The question is which share of Se replaced by Te gives AlCuSeS (P-4) a maximum zone-centre vibration frequency of 419.7 cm⁻¹, with a tolerance of 0.6 cm⁻¹. PET-MAD-S 1.6+D3(BJ) calculations in UPET settle it. Only the settings 25, 50, 75 and 100 % are available for calculation, and no values in between can be run.

A first run at 25 % yields 431.6 cm⁻¹. The first run used the setting at one end of the range, and its result was too high. Only settings on one side remain, so the next run used 75 %, which gave 424.2 cm⁻¹. The result moved the right way, though not far enough. At 100 %, the next run gives 419.9 cm⁻¹. Since the result is within the tolerance, the search ends.